For Li16Nb2N8O (R-3), we seek the biaxial strain in the (11-20) plane that brings the density to 2.747 g/cm³, allowing a deviation of 0.006 g/cm³. The values come from Quantum ESPRESSO 7.5 calculations with PBE. Calculations are available at -1.5, -0.75, 0, +0.75 and +1.5 % and at no other settings.

At 0 %, the starting point, the result is 2.688 g/cm³. With the current result too low, the next step follows from the fact that stretching a crystal usually lowers its density. That step is -1.5 %, and its value is 2.745 g/cm³. This lies within the tolerance of the target, and the search ends after two runs.